### Screening crystals of space group P3m1 for a target effective electron mass

The question here is which of 9 crystals of space group P3m1 has an effective electron mass of 0.153 mₑ, within 0.008 mₑ, where the effective electron mass is calculated with PBE in FLEUR one candidate at a time. Structure relaxation was done separately with PBEsol before the calculations shown here. Earlier calculations already give the band gap of each candidate, as listed in the table below.

```
candidate	band gap (eV)
ScAlInN3	1.701
Pb2SeS	1.143
Zn3SeS2	1.621
CuAgCl2	0.410
Mg3SbP	0.654
Si3Ge	0.391
ZnSnSeS	0.727
Zn2HgSeS2	0.636
MgHgTe2	0.331
```

Earlier results for crystals of space group P3m1 show that those with a larger band gap mostly have a larger effective electron mass, and this guides which candidate to try next.

For ZnSnSeS, the first candidate, the calculation yields 0.135 mₑ. Because the result is too low, we choose Zn3SeS2 next, whose band gap of 1.621 eV is larger. Its value is 0.152 mₑ. This crystal therefore fulfils the search, which ends after two runs.